Using PBEsol in Quantum ESPRESSO, I searched for the share of Ge replaced by Si at which GeO2 (rutile) has a Debye temperature of 796.38 K, within 20.00 K. The answer has to come from runs at 0, 25, 50, 75 and 100 %, as I cannot run at any other setting.

The first run, at 50 %, gives 890.42 K. The value is too high. With a single run the direction is not yet clear, so I tried 25 % next, which gives 799.00 K. The result meets the target of 796.38 K within the tolerance, so the search ends after two runs.